### Finding the strain along [0001] under uniaxial stress at which Al5Cu (P-3m1) reaches a target mean nearest-neighbour distance

The aim of this numerical experiment is to find the strain along [0001] under uniaxial stress at which the mean nearest-neighbour distance of Al5Cu (P-3m1) reaches 2.674 Å, within 0.002 Å, using r2SCAN calculations in the unnamed code. The setup permits computations at -4.5, -3, -1.5 and 0 %, and no further settings are included in the series.

The first run, at 0 %, gives 2.693 Å.

As the current result is too high and stretching a crystal usually moves its atoms apart, the search continues on the side this indicates, with −3 %. That run gives 2.675 Å.

Since this falls inside the tolerance, the search ends, after two runs in total.